**Screening crystals that contain nickel by density**

Goal: among 10 crystals that contain nickel, one with a density of 9.9 g/cm³, within 0.1 g/cm³. Candidates run one by one with optB88-vdW in SIESTA.

Known mean atomic mass of the candidates:

| candidate | structure | mean atomic mass (u) |
|---|---|---|
| CoNi2Sn | Heusler | 74 |
| NiGe | CsCl type | 66 |
| TaAl2Ni | I4/mmm | 73 |
| Mn2FeNi | P4/mmm | 56 |
| In4Ni3Sn | P4mm | 94 |
| Ni2SnBi | P-6m2 | 111 |
| CoNiSi4 | P4/mmm | 38 |
| FeCoNiPt | Pmmm | 92 |
| Ni3IrSi3Ge | Pm | 66 |
| Ni2Pd4Sn3 | Amm2 | 100 |

Earlier results for crystals that contain nickel show that those with a higher mean atomic mass mostly have a higher density. This guides the choice.

Beginning with In4Ni3Sn, the result is 8.2 g/cm³. The value lies below the target, and a candidate with a higher mean atomic mass is taken: Ni2SnBi (111 u), which gives 9.9 g/cm³. This is the crystal sought, found after two runs.